**Screening of crystals with the spinel structure for a specified minimum direct gap**

This memo sets out a search among 13 crystals with the spinel structure for a minimum direct gap of 4.05 eV within 0.20 eV, calculating one candidate at a time with r2SCAN in VASP 6.6.1. Before these calculations, all structures had been relaxed using PBEsol. The following table gives the known mean atomic mass for every candidate.

| candidate | mean atomic mass (u) |
|---|---|
| MgIn2O4 | 45 |
| In2HgS4 | 80 |
| CdAl2O4 | 33 |
| MnGa2O4 | 37 |
| Sc2CdO4 | 38 |
| ZnIn2S4 | 60 |
| Ge2SiN4 | 33 |
| Mg2GeO4 | 26 |
| Mg2TiO4 | 23 |
| ZnIn2Te4 | 115 |
| MnIn2O4 | 50 |
| MgGa2O4 | 33 |
| ZnAl2O4 | 26 |

For crystals with the spinel structure, previous results indicate that the minimum direct gap is mostly smaller where the mean atomic mass is higher. The choice of the next candidate follows this trend. In2HgS4 was calculated first and gives 1.29 eV. The value falls short of the target. We therefore moved to CdAl2O4, whose mean atomic mass is lower at 33 u, and obtained 3.41 eV. Next comes Mg2TiO4, chosen for its lower mean atomic mass of 23 u because the last result was too low, and it yields 5.04 eV. Being too high, this points towards a higher mean atomic mass. The candidate Mg2GeO4, with a mean atomic mass of 26 u, gives 4.05 eV. That matches the target of 4.05 eV, so this is the crystal being looked for.